# Finding the share of S replaced by Te that gives In2SeS (R3m) a chosen mean nearest-neighbour distance

Calculations with PET-OMat-S+D3(BJ) in UPET are used to find out at which share of S replaced by Te the mean nearest-neighbour distance of In2SeS (R3m) equals 2.75 Å, within 0.01 Å. Only the following settings are available for runs: 0, 33.3, 66.7 and 100 %.

Starting at 0 %, we find 2.60 Å.

An initial calculation at the limit of the range gave a value below the target. Only settings in one direction are therefore left, and 33.3 % follows with 2.63 Å.

Not far enough yet. The next setting along the same direction is 100 %, and it gives 2.76 Å.

This result is close enough to the target of 2.75 Å, and we stop here after three runs.

Interpolated between the runs, the value would equal 2.75 Å at roughly 94.9 %.